At which share of Zn replaced by Cd does the shear modulus of ZnSe (zinc blende) reach 24.1 GPa, within 0.7 GPa? This section answers the question with PBEsol calculations in VASP 6.6.1. The set of allowed settings is limited to 0, 25, 50, 75 and 100 %.

A first calculation at 100 % yields 15.6 GPa. The first run was made at an extreme setting, and the result was below the target. This leaves settings on one side only. We therefore try 75 % next and obtain 18.1 GPa. The last two runs define a straight line, which crosses the target at about 15 %. At 25 %, the nearest available setting, the result is 24.1 GPa. This meets the tolerance, and the search finishes.